**Selection of a crystal with a target effective hole mass from crystals that contain silicon**

The question addressed here is which of 10 crystals that contain silicon has an effective hole mass of 0.36 mₑ, within 0.09 mₑ. The effective hole mass is calculated with r2SCAN in GPAW, one candidate at a time.

The table below gives, for each candidate, the minimum direct gap from earlier calculations.

| candidate | structure | minimum direct gap (eV) |
|---|---|---|
| Si3CO8 | P3 | 6.48 |
| TiSiGeO6 | P2 | 4.85 |
| SiGePbO6 | P2 | 2.24 |
| SiGe3O8 | P2/m | 3.02 |
| HfNiSi | half-Heusler | 1.45 |
| Zn2SiO4 | Pbam | 3.09 |
| Si2Sn2SO7 | Cm | 1.62 |
| Si5Ge2SnC4 | R3 | 0.96 |
| Si11GeN16 | P1 | 5.07 |
| HfPtSi | half-Heusler | 2.43 |

The choice is guided by earlier results for crystals that contain silicon, in which those with a larger minimum direct gap mostly also have a larger effective hole mass.

1. For Si11GeN16, the first candidate, the calculated effective hole mass is 1.40 mₑ.
2. The result lies above the target. Moving to a smaller minimum direct gap, the next candidate is Zn2SiO4, at 3.09 eV, and it gives 1.16 mₑ.
3. This is too high, so a crystal with a smaller minimum direct gap is taken next: Si2Sn2SO7, whose minimum direct gap is 1.62 eV. It gives 1.12 mₑ.
4. With the value too high, Si5Ge2SnC4 is chosen next for its smaller minimum direct gap of 0.96 eV. Its result is 0.40 mₑ.

The result matches the target of 0.36 mₑ, so this is the crystal that was looked for.